This search addresses the biaxial strain in the (0001) plane at which La3AgGeS7 (P6_3) attains a strain normal to the plane of -0.922 % (tolerance 0.200 %), using VASP at the PBE level. The accessible settings were limited to -2, -1, +1 and +2 %, and no intermediate values were considered.

The first run, at -1 %, gives 0.949 %. +2 % was tried next, because the value so far was too high and a crystal that is stretched in a plane usually gets thinner across it. It gave -1.610 %. From a straight line through the two most recent results, the target is expected at about +1.2 %. At +1 %, the nearest available setting, -0.837 % is obtained. The tolerance is therefore satisfied, and the search was completed after three runs.

The runs are summarized below in chronological order.

```
strain (%)  normal strain (%)
-1                      0.949
2                      -1.610
1                      -0.837
```